There are 13 films with (0001) faces to choose from. We want a surface energy of 0.6 J/m², with a tolerance of 0.1 J/m². VASP computes one candidate at a time with r2SCAN.

The mean nearest-neighbour distance of every candidate is known from earlier calculations. It is shown below.

\begin{tabular}{lrrr}
\hline
candidate & crystal structure & film & mean nearest-neighbour distance (Å) \\
\hline
Al4CoIr2(0001) & R-3m & 13.3 Å & 2.4847 \\
Ru(0001) & hcp & 6.4 Å & 2.5786 \\
Ir3W(0001) & P6\_3/mmc & 11.0 Å & 2.6448 \\
TiNi3(0001) & P6\_3/mmc & 6.2 Å & 2.4779 \\
Ti(0001) & hcp & 20.9 Å & 2.8098 \\
Ti3Pb(0001) & P6\_3/mmc & 7.1 Å & 2.8872 \\
BaPb3(0001) & R-3m & 14.3 Å & 3.3704 \\
Sn3N4(0001) & P6\_3/m & 3.4 Å & 2.0131 \\
Li(0001) & R-3m & 5.0 Å & 2.9263 \\
HfTi3(0001) & P6\_3/mmc & 7.0 Å & 2.8401 \\
TaGe2(0001) & P6\_222 & 4.5 Å & 2.6192 \\
Na3Sb(0001) & P6\_3/mmc & 14.3 Å & 3.0935 \\
LiZn3(0001) & P6\_3/mmc & 8.6 Å & 2.6870 \\
\hline
\end{tabular}

Among films with (0001) faces, a larger mean nearest-neighbour distance mostly goes with a lower surface energy. Earlier results show this. We use it to pick the next candidate. Ir3W(0001) is calculated first. Its surface energy is 2.8 J/m². This is too high. So a crystal with a larger mean nearest-neighbour distance comes next. That is BaPb3(0001), with a mean nearest-neighbour distance of 3.3704 Å. It gives 0.4 J/m². Too low. The next candidate needs a smaller mean nearest-neighbour distance. We take Na3Sb(0001), at 3.0935 Å. The result is 0.3 J/m². Na3Sb(0001) breaks the rule of thumb. Its result moved away from the target. The mean nearest-neighbour distance does not settle the matter alone. We keep searching. Since we are below the target, we choose a crystal with a smaller mean nearest-neighbour distance. Li(0001), at 2.9263 Å, gives 0.5 J/m². This crystal is the one we were looking for. The search ends.